Calculations with PBE, performed in the unnamed code, are used to find the uniaxial strain along z that brings the shortest interatomic distance of CdGeAs2 (chalcopyrite) to 2.486 Å within 0.001 Å. The settings accessible to the calculations are restricted to 0, +0.75, +1.5 and +3 %.

The first calculation, at 0 %, gives 2.484 Å. It is known that stretching a crystal usually moves its atoms apart. With the value so far too low, +1.5 % was therefore calculated next, giving 2.497 Å.

With the target between the values obtained at 0 % and +1.5 %, the next run is placed at +0.75 % and gives 2.490 Å. Between the neighbouring settings 0 % and +0.75 %, the calculated values enclose the target of 2.486 Å, yet neither is close enough to it. Of the two, 0 % is closer, giving 2.484 Å. The target is estimated by linear interpolation to be reached near +0.25 %.